The aim was to find the thickness of a film with (100) faces at which the mean nearest-neighbour distance of ZrSi (Pnma) reached 2.5681 Å within 0.0010 Å. This was determined from PBEsol calculations in VASP. The grid of settings comprised 3.5, 6.9, 10.4 and 13.9 Å only.

The search began at 10.4 Å, where the value was 2.5601 Å.
As the first result lay below the target and its dependence on the setting was not yet known, the next run was made at 13.9 Å. This gave 2.5680 Å.
With this result inside the tolerance, the search ended.